## Al2O3 (C2/m): choosing the biaxial strain in the (001) plane to obtain a given strain normal to the plane

At what biaxial strain in the (001) plane does the strain normal to the plane of Al2O3 (C2/m) come to −0.8 %, within a tolerance of 0.1 %? This is settled by calculations at the PBEsol level in Quantum ESPRESSO 7.5. Calculations are, however, available only at -1.6, -0.8, +0.8 and +1.6 %, so the answer must be drawn from these settings alone.

Starting at +0.8 %, one obtains −0.4 %.

It is known that a crystal that is stretched in a plane usually gets thinner across it. As the result obtained so far is too high, the search moves accordingly to +1.6 %, where the value is −0.8 %. This falls within the tolerance, and the search concludes after two runs.